# Locating a given band gap among films that contain bismuth

Out of 15 films that contain bismuth, the search looks for one with a band gap of 0.7 eV ± 0.1 eV. Each candidate is calculated in turn with r2SCAN in VASP 6.6.1. The mean nearest-neighbour distance of each candidate is known from earlier calculations and is listed below.

| candidate | crystal structure | film | mean nearest-neighbour distance (Å) |
|---|---|---|---|
| CaBi2(001) | Cmcm | 6.8 Å | 3.236 |
| Bi2O3(010) | P2_1/c | 8.1 Å | 2.110 |
| BiSeI(010) | Pnma | 4.2 Å | 2.737 |
| NaBiF4(11-20) | R-3m | 8.0 Å | 2.235 |
| Bi2TeO2(101) | I4/mmm | 3.8 Å | 2.309 |
| InNi3Bi(11-20) | P-6m2 | 8.5 Å | 2.521 |
| Ba2Bi(100) | I4/mmm | 7.8 Å | 3.585 |
| NbVBi2O8(100) | I-4m2 | 11.1 Å | 1.870 |
| In2Ni3Bi2(001) | C2/m | 10.2 Å | 2.575 |
| CsNa2Bi(110) | Heusler | 11.5 Å | 3.339 |
| NaBi(110) | P4/mmm | 9.6 Å | 3.261 |
| Al2GaBi3(010) | Imm2 | 20.2 Å | 2.748 |
| KBiS2(11-20) | R-3m | 4.2 Å | 2.677 |
| BiPO4(001) | Cmcm | 3.6 Å | 1.648 |
| Ca2AuBi(110) | Heusler | 10.6 Å | 3.137 |

In earlier results for films that contain bismuth, the band gap was mostly smaller when the mean nearest-neighbour distance was larger. This tendency is used to select among the candidates. Calculated first, Bi2O3(010) has a band gap of 3.0 eV. The value is above the target. Next comes a crystal with a larger mean nearest-neighbour distance: Al2GaBi3(010), at 2.748 Å. Its result is 0.2 eV. A straight line through the last two results puts the target at a mean nearest-neighbour distance of about 2.634 Å. Of the remaining candidates, KBiS2(11-20) comes nearest (2.677 Å) and gives 2.7 eV. As the result exceeds the target, the next candidate should have a larger mean nearest-neighbour distance. BiSeI(010), with 2.737 Å, yields 2.4 eV. The search ended without a match. Taken together, the results so far and the search rule place the wanted crystal at a mean nearest-neighbour distance between 2.737 Å and 2.748 Å, but none of the untried candidates falls in that range. The closest result was that of Al2GaBi3(010), at 0.2 eV.